Which of 15 crystals that contain lead has a minimum direct gap of 2.79 eV, within 0.10 eV? To answer this, LDA calculations are run in Quantum ESPRESSO 7.5 on one candidate after another. Before these calculations, the structures were relaxed with a different method, PBE. The known values of the mean atomic mass for the candidates are collected in the following table.

| candidate | structure | mean atomic mass (u) |
|---|---|---|
| CsSnPbCl5 | Fmmm | 79.51 |
| Sr2Hf3PbO9 | P4/mmm | 70.79 |
| Pb2TeSe | R-3m | 155.24 |
| HfPbO3 | cubic perovskite | 86.74 |
| ZrSnPb2O6 | P4/mmm | 72.03 |
| ZnPb2S3 | P3m1 | 95.99 |
| HgPb3Se4 | R-3m | 142.26 |
| ZnPbTeSe | R3m | 119.79 |
| PbZrO3 | Amm2 | 69.28 |
| ZrAl2PbO6 | I-42m | 44.84 |
| HfTi2Pb3O9 | P4mm | 69.32 |
| BaSn2PbO6 | I-42m | 67.79 |
| CsSnPbBr5 | Fmmm | 107.29 |
| BaPbSO | R3m | 98.15 |
| Mg2Pb3Se5 | I4/mmm | 106.51 |

The choice was guided by a trend seen in earlier results for crystals that contain lead, namely that a higher mean atomic mass mostly comes with a smaller minimum direct gap. The first candidate is ZrSnPb2O6, and its minimum direct gap comes out as 2.30 eV. The value falls short of the target, and the search therefore moves to a lower mean atomic mass. For BaSn2PbO6, with a mean atomic mass of 67.79 u, the result is 1.24 eV. The calculation for BaSn2PbO6 departs from the expected trend and moves away from the target. This indicates that other factors besides the mean atomic mass play a part. The search continues with the remaining candidates. With the result too low, ZrAl2PbO6 is chosen next for its lower mean atomic mass of 44.84 u. It gives 2.85 eV. With this result the search is complete: this crystal is the one that was looked for, and it took three runs to find it.